A Fermi velocity of 2.70 ×10⁵ m/s, within 0.20 ×10⁵ m/s, is sought among 10 crystals of space group R3m that contain sulfur. The Fermi velocity of each candidate is obtained separately from a PBEsol calculation in VASP.

The following table lists the candidates with the mean atomic mass of each, taken as known.

| candidate | mean atomic mass (u) |
|---|---|
| CdFeSO | 54.1 |
| KMoSO | 45.8 |
| AlAgTeS | 73.6 |
| CuPS2 | 39.7 |
| AuBiSeS | 129.2 |
| VAgS2 | 55.7 |
| PtGeTeS | 106.8 |
| CrPbTeS | 104.7 |
| BiS3 | 76.3 |
| GeSnCS | 58.9 |

Earlier results for crystals of space group R3m that contain sulfur show that those with a higher mean atomic mass mostly have a higher Fermi velocity, and this guides the choice of candidates.

The crystal VAgS2 comes first, and its Fermi velocity turns out to be 3.52 ×10⁵ m/s. As the result is too high, the search moves to a lower mean atomic mass and takes KMoSO (45.8 u), which comes out at 4.39 ×10⁵ m/s. The rule of thumb fails for KMoSO, whose result lies further from the target than before. Evidently the mean atomic mass is not the only factor, and the search proceeds. To bring the result down, a crystal with a lower mean atomic mass is needed, and CuPS2, with a mean atomic mass of 39.7 u, gives 2.70 ×10⁵ m/s. This meets the target of 2.70 ×10⁵ m/s within the tolerance, so this crystal is the match, after three runs.